Tuning Mn3S4 (Fd-3m) to a target mean nearest-neighbour distance by way of the biaxial strain in the (111) plane

Goal: find the biaxial strain in the (111) plane at which the mean nearest-neighbour distance of Mn3S4 (Fd-3m) reaches 2.3500 Å, within 0.0020 Å. Calculations with MACE-MPA-0 in MACE answer this. Calculations are available at 0, +1.2, +2.4 and +3.6 % and at no other settings.

The first run, at 0 %, gives 2.3232 Å. Current result too low, and stretching a crystal usually moves its atoms apart, so the search moves to +2.4 %. Result: 2.3509 Å. The search ends with this run, as the result lies within the tolerance. Exactly 2.3500 Å would need about +2.32 %, interpolated between the runs.